Our aim is to tune the share of Ba replaced by Sr until the band gap of BaZrO3 (cubic perovskite) equals 3.28 eV within 0.02 eV, with every step computed using PBE in VASP. The calculations, however, can only be carried out at 0, 33.3, 66.7 and 100 %, and at no other settings.

Starting at 0 %, we obtain 3.12 eV. The first run already used a setting at one end of the available range, and its value came out too low. Only settings on one side of it are therefore left to try, so the search moves on to 66.7 %, which gives 3.23 eV. A linear estimate from the last two runs places the target at roughly 97 %, so the next run is at the nearest available setting, 100 %. It gives 3.31 eV. In the end, no setting qualifies. The target of 3.28 eV falls between the results for the adjacent settings 66.7 % and 100 %, and both lie outside the tolerance. The closest result belongs to 100 %, namely 3.31 eV, and linear interpolation between the two indicates that the target would be met at about 88 %.